Tuning the mean nearest-neighbour distance of Eu2AuPt (Heusler) by biaxial strain in the (001) plane

Aim: the biaxial strain in the (001) plane that brings the mean nearest-neighbour distance of Eu2AuPt (Heusler) to 3.1170 Å, within 0.0020 Å. Method: PBEsol in VASP 6.6.1. The protocol allows runs at -1.2, 0, +1.2 and +2.4 % and at no other settings.

I begin with a run at 0 % and obtain 3.0959 Å. So far the value is too low. It is known that stretching a crystal usually moves its atoms apart. I therefore choose +1.2 % as the next setting and obtain 3.1059 Å. A straight line through the last two runs reaches the target at about +2.5 %. The nearest available setting is +2.4 %, which gives 3.1172 Å. That meets the target of 3.1170 Å within the tolerance, and the search ends after three runs.